Calculations with PBEsol (VASP) are used to find the biaxial strain in the (111) plane that brings the maximum zone-centre phonon frequency without LO shift of ZnSe (zinc blende) to 219 cm⁻¹, within 1 cm⁻¹. Calculations are available only at the following settings: -2, -1, 0, +1 and +2 %.

At −1 %, the initial calculation yields 214 cm⁻¹. This is below the target. A second run at +1 % establishes the direction and gives 207 cm⁻¹. A straight line through the last two runs reaches the target at about −2.4 %. The nearest available setting, −2 %, gives 219 cm⁻¹. This agrees with the target within the tolerance. The search ends after three runs.